We determine at what biaxial strain in the (100) plane the mean nearest-neighbour distance of HfWO5 (Pm) comes to 1.9148 Å within a tolerance of 0.0020 Å. The calculations are carried out with PBEsol in Quantum ESPRESSO 7.5. The setup permits computations at 0, +1.5, +3 and +4.5 %, and no further settings are included in the series.

A first calculation at +1.5 % gives a value of 1.9029 Å.
As the current result is too low and stretching a crystal usually moves its atoms apart, the search continues on the side this indicates, with +4.5 %. That run gives 1.9254 Å.
The linear estimate from the last two runs places the target at roughly +3.1 %, so the next run is made at +3 %, the nearest setting available. It gives 1.9136 Å.
This lies within the tolerance around the target of 1.9148 Å, so the search ends here after three runs.